Which of 12 crystals of space group I4mm that contain selenium has a density of 5.8 g/cm³, within 0.1 g/cm³? We answer this by calculating candidates one by one with r2SCAN in VASP.

The candidates and their known mean atomic mass are these:

| candidate | mean atomic mass (u) |
|---|---|
| Ge4PbTe2Se3 | 98.98 |
| Pb5Te2SeS2 | 143.43 |
| Mg2SnSe2S | 59.55 |
| Zn4PbSe2S3 | 72.28 |
| SnPb2Se2S | 120.52 |
| ZnPb2Te2Se | 135.66 |
| Ge4SnTe2Se3 | 90.13 |
| Mg4PbSe2S3 | 55.85 |
| Zr3HfSi4Se4 | 73.37 |
| HgPb2Te2Se | 158.19 |
| Cd4PbSe2S3 | 91.10 |
| Cd2SnSe2S | 88.92 |

Earlier results for crystals of space group I4mm that contain selenium show that those with a higher mean atomic mass mostly have a higher density. This guides the choice of the next candidate. For ZnPb2Te2Se, the first candidate, the result is 7.6 g/cm³. This is too high, so we turn to a crystal with a lower mean atomic mass: Cd2SnSe2S, with 88.92 u. It gives 6.3 g/cm³. Following a straight line through the previous two results leads to a mean atomic mass of about 70.94 u, so the next candidate is Zn4PbSe2S3, at 72.28 u. It gives 5.8 g/cm³. This is the crystal we wanted, and the search ended after three runs.